### Identifying a crystal with a given band gap among crystals of space group P3m1

The aim was to find, among 14 crystals of space group P3m1, a crystal whose band gap equals 1.71 eV to within 0.07 eV. Each candidate was calculated in turn using MS2 in GPAW. The crystal structures used in these calculations had previously been relaxed with r2SCAN. The mean atomic mass, which is already known for every candidate, is listed below.

<table>
<tr><th>candidate</th><th>mean atomic mass (u)</th></tr>
<tr><td>In2SbAs</td><td>107</td></tr>
<tr><td>AlGa4InAs6</td><td>73</td></tr>
<tr><td>Al5GaN6</td><td>24</td></tr>
<tr><td>Ga2In2AsN3</td><td>61</td></tr>
<tr><td>BSbP2</td><td>49</td></tr>
<tr><td>In3SbP2</td><td>88</td></tr>
<tr><td>Al3GaIn2N6</td><td>39</td></tr>
<tr><td>AlTlAsP</td><td>84</td></tr>
<tr><td>Al2InBP4</td><td>38</td></tr>
<tr><td>Ge3Sn</td><td>84</td></tr>
<tr><td>AlGa4InN6</td><td>42</td></tr>
<tr><td>Al2Ga4As3N3</td><td>50</td></tr>
<tr><td>AlGa4InP6</td><td>51</td></tr>
<tr><td>Al2Ga2SbAs3</td><td>67</td></tr>
</table>

The selection relied on a trend seen in earlier results for crystals of space group P3m1, in which a higher mean atomic mass usually accompanies a smaller band gap.

Al2Ga4As3N3 was calculated first, with a band gap of 0.00 eV. With the result below the target, the search moved to Al5GaN6, whose mean atomic mass is lower at 24 u, and obtained 3.76 eV. A straight line through the last two results places the target at a mean atomic mass of about 38 u. Of the remaining candidates, Al2InBP4 (38 u) comes closest, and it gave 0.64 eV. The search was therefore concluded without a match. The results, taken together with the guiding rule, place the mean atomic mass of the sought crystal between 24 u and 38 u, whereas no remaining candidate lies in that interval. Of the crystals examined, Al2InBP4 came nearest, with 0.64 eV.